Using PBE in CP2K 2026.2, we look for the pressure that brings the volume per atom of GaAs (zinc blende) to 21.520 Å³, allowing a tolerance of 0.100 Å³. Calculations are available only at the following settings: 0, 2, 4 and 8 GPa.

We begin at 0 GPa, where the calculation yields 23.920 Å³. The current value is too high, and the physics offers a clear guide here: pressure lowers the volume per atom. Following this, the search turns to 4 GPa, where the value is 22.575 Å³. A straight line through the last two runs reaches the target at about 7.1 GPa. The nearest available setting is 8 GPa, which gives 21.561 Å³. This meets the target of 21.520 Å³ within the tolerance, which concludes the search after three runs.